Calculations with WC in SIESTA 5.4.2 are made, one candidate after another, to find which of 12 crystals of space group Cm reaches a band gap of 0.642 eV within 0.100 eV. Earlier calculations provide the volume per atom for every candidate. These values are given in the following table.

\begin{tabular}{lr}
\hline
candidate & volume per atom (Å³) \\
\hline
Ga3InO6 & 11.59 \\
AlGa3As3P & 22.58 \\
GaCd2CuSe4 & 25.45 \\
Y2SiGeO7 & 13.50 \\
Al2GaIn2P5 & 22.60 \\
Al5InAs5P & 23.66 \\
Al2GaInO6 & 10.42 \\
Zn3CdS4 & 20.90 \\
Zr2HfTiO8 & 13.46 \\
Zr2HfSiO8 & 12.79 \\
Al2Ga3InAs5P & 23.65 \\
Si3Ge2SnC2 & 16.26 \\
\hline
\end{tabular}

For crystals of space group Cm, previous results indicate that the band gap is mostly smaller where the volume per atom is larger. The choice of the next candidate is based on this trend.

Starting with Zr2HfSiO8, one obtains a band gap of 3.458 eV.

This is too high, so a crystal with a larger volume per atom is taken next: Al2Ga3InAs5P, whose volume per atom is 23.65 Å³. It gives 0.592 eV.

The search thus ends with this crystal, whose value matches the target of 0.642 eV within the tolerance.